Which biaxial strain in the (0001) plane gives Ge2BiSb3Te8 (R3m) a strain normal to the plane of 1.15 %, to within 0.10 %? This is determined by calculations with PBE in VASP 6.6.1. The choice of setting is restricted to -1, -0.5, +0.5 and +1 %.

A first calculation at +1 % yields -1.10 %. Because a crystal that is stretched in a plane usually gets thinner across it, a value that is too low calls for a move toward -0.5 %. That run gives 0.53 %. A straight line through the last two runs reaches the target at about -1.07 %. The nearest available setting is -1 %, which gives 1.09 %. That meets the target of 1.15 %. Search complete.

All runs described above are listed below in the order in which they were made.

| strain (%) | normal strain (%) |
|---|---|
| 1 | -1.10 |
| -0.5 | 0.53 |
| -1 | 1.09 |